Runs with PBEsol in the unnamed plane-wave code are used to find a crystal with an elastic constant C33 of 537.67 GPa, within 20.00 GPa. There are 8 crystals of space group P4mm that contain nitrogen to choose from, and they are calculated one at a time.

The table shows the formation energy for each candidate. These values were obtained in earlier calculations.

```
candidate  formation energy (eV/atom)
ZrTi2NbN4                     −1.6979
TiNbCN                        −1.1867
Ti2TaWN2                      −0.6471
HfTi2MoN4                     −1.4793
HfTaNb2N4                     −1.3220
ZrTiNb2N4                     −1.5232
Zr2TaWN2                      −0.5723
Hf2TaWN2                      −0.5511
```

Within crystals of space group P4mm that contain nitrogen, the elastic constant C33 is mostly lower where the formation energy is higher. This rule from earlier results directs the search. A first calculation for ZrTiNb2N4 yields an elastic constant C33 of 636.31 GPa. The target is lower than this. A higher formation energy is needed. HfTaNb2N4, with −1.3220 eV/atom, yields 540.32 GPa. The result matches the target of 537.67 GPa within the tolerance. The search ends with this crystal.